Picking from crystals of space group P3m1 a crystal with the right minimum direct gap

Here is the search for a minimum direct gap of 1.46 eV, within 0.03 eV, among 14 crystals of space group P3m1. The minimum direct gap was calculated for one candidate at a time, with r2SCAN in VASP 6.6.1. For the geometries, I used structures that had been relaxed with PBE+D3(BJ) beforehand.

The mean atomic mass of each candidate, which was already available, is shown in the table that follows.

| candidate | mean atomic mass (u) |
|---|---|
| ZrSeS | 67.4 |
| Al3Ga5Se8 | 66.3 |
| GaIn3Se2S2 | 79.5 |
| Sn3Se2S4 | 71.4 |
| TiPI | 68.6 |
| Zr4Se3S5 | 63.5 |
| ScInO3 | 41.6 |
| W2Te3Se | 138.2 |
| GaIn3TeSe3 | 97.3 |
| SiGe3C4 | 36.8 |
| HfSnSeS3 | 78.7 |
| ZrSn4Se2S8 | 65.4 |
| Mo2SeS3 | 61.2 |
| MoSnTeO8 | 42.8 |

For crystals of space group P3m1, previous results suggest that where the mean atomic mass is higher, the minimum direct gap is mostly smaller. I let that guide the search. First up was ScInO3, at 1.59 eV. Being above the target, this pointed towards a higher mean atomic mass, so I took MoSnTeO8 next, with a mean atomic mass of 42.8 u, and got 2.10 eV. With MoSnTeO8 the search went backwards, despite the rule of thumb, so the mean atomic mass evidently isn't everything. With the result too high, I turned to GaIn3Se2S2, which has a higher mean atomic mass (79.5 u), and obtained 0.92 eV. A linear estimate from the last two points suggests a mean atomic mass of roughly 62.7 u. The closest remaining candidate is Zr4Se3S5 at 63.5 u, which gave 0.93 eV. Being below the target, this pointed towards a lower mean atomic mass, so I took Mo2SeS3 next, with a mean atomic mass of 61.2 u, and got 1.43 eV. So this is the crystal in question, and the search ended after five runs.